The aim here is to find the biaxial strain in the (010) plane at which the volume per atom of Ti2NbGe6 (C222) comes to 15.4 Å³, within 0.1 Å³. Each step is a TPSS calculation run in VASP 6.6.1. Since calculations could be done at -3, -2, -1 and 0 % only, the question must be answered among these values.

A first calculation at -3 % yields 15.2 Å³.

-1 % is the next choice: the value is too low, and stretching a crystal usually gives it more volume. It yields 15.7 Å³.

Drawing a straight line through the last two results, we expect the target near -2.2 %. We therefore run at -2 %, the closest available setting, and obtain 15.4 Å³.

That is close enough to 15.4 Å³, and the search stops after three runs.